Tuning the formation energy of GaIn3AsP3 (Cm) by share of In replaced by Al

At what share of In replaced by Al does the formation energy of GaIn3AsP3 (Cm) equal −0.261 eV/atom to within 0.010 eV/atom? This is determined by PBE calculations in the unnamed plane-wave code. Only the settings 0, 33.3, 66.7 and 100 % can be computed.

Starting at 100 %, the result is −0.542 eV/atom. With 33.3 %, the next run gives −0.352 eV/atom. This setting was chosen because the first run, made at the outermost available setting, gave a value below the target, which leaves settings on one side only.

Assuming a straight line through the last two results, the target lies near 1 %. The run is made at the closest available setting, 0 %, and gives −0.258 eV/atom. The tolerance is met, and no further runs are needed. The search took three runs.